# Target lattice parameter a for ZnAlSbTe (R3m): search over the share of Zn replaced by Mg

The question is at which share of Zn replaced by Mg the lattice parameter a of ZnAlSbTe (R3m) reaches 7.52 Å, within 0.01 Å. It is answered by r2SCAN calculations in GPAW. Only the settings 0, 33.3, 66.7 and 100 % can be used for the runs.

At 33.3 %, a value of 7.58 Å is found in the first run. Too high a value is found, but one run does not show the direction. A second run at 66.7 % gives 7.63 Å.

Going this way led away from the target, so 0 % is calculated instead, with 7.52 Å as the result. The target of 7.52 Å is reached within the tolerance. No further settings were tried.